Which of 9 crystals of space group I4/mmm that contain iridium has an elastic constant C12 of 266 GPa, within a tolerance of 6 GPa? To answer this, the elastic constant C12 is computed for each candidate in turn with SevenNet-l3i5 in SevenNet.

For each candidate the formation energy is known from prior calculations, as set out below.

```
candidate  formation energy (eV/atom)
AlIr7                           -0.23
CeGa2Ir2                        -0.66
ZnGa2Ir2                        -0.09
Ni2IrSi6                        -0.42
CoIrRu2                          0.06
Ta3NbIr4                        -0.55
PtRhIr2                          0.01
Ni4Ir5                           0.03
CeAl2Ir2                        -0.81
```

Earlier results for crystals of space group I4/mmm that contain iridium show that those with a higher formation energy mostly have a higher elastic constant C12, and this tendency guides the choice of candidates.

The first candidate is CeAl2Ir2, and its elastic constant C12 comes out at 90 GPa.

This result is too low, so a crystal with a higher formation energy is taken next: ZnGa2Ir2, whose formation energy is -0.09 eV/atom. It gives 141 GPa.

The value lies below the target. The next candidate is therefore Ni4Ir5, with a higher formation energy of 0.03 eV/atom, and its calculation yields 131 GPa.

Against the expectation from the rule of thumb, Ni4Ir5 gives a value further from the target. The formation energy is therefore not the sole factor, and the search proceeds. Since the value falls short of the target, the search turns to a crystal with a higher formation energy, namely CoIrRu2 (0.06 eV/atom). The result is 262 GPa.

The value lies within the tolerance of the target, and the crystal sought has been identified after four runs.